The mean nearest-neighbour distance of crystals that contain magnesium: locating a chosen value

To find which of 9 crystals that contain magnesium reaches a mean nearest-neighbour distance of 1.995 Å within 0.040 Å, calculations with HSE06 in the unnamed plane-wave code are made candidate by candidate. Already known for each candidate is the mean atomic mass, given in the following table.

```
candidate	mean atomic mass (u)
MgSnO3 (R-3)	38
MgGaInO4 (R3m)	39
MgCd2Te3 (Pm)	105
Mg5CdTe6 (Pm)	83
Sr2MgSb2 (Cmc2_1)	89
MgGeAs2 (I-42d)	62
MgHgS2 (P3m1)	72
Y3Mg2In (P-3m1)	72
MgCd4Te4Se (R3m)	106
```

The choice is guided by earlier results for crystals that contain magnesium: in these, a higher mean atomic mass mostly comes with a larger mean nearest-neighbour distance.

First comes MgCd2Te3, with a mean nearest-neighbour distance of 2.817 Å. With the result above the target, MgGeAs2 is chosen for its lower mean atomic mass of 62 u. It gives 2.483 Å. Since the result is too high, the next candidate has a lower mean atomic mass. This is MgSnO3, at 38 u, and it gives 2.033 Å. Since this is within the tolerance of the target value, this crystal is the one that was looked for, found after three runs.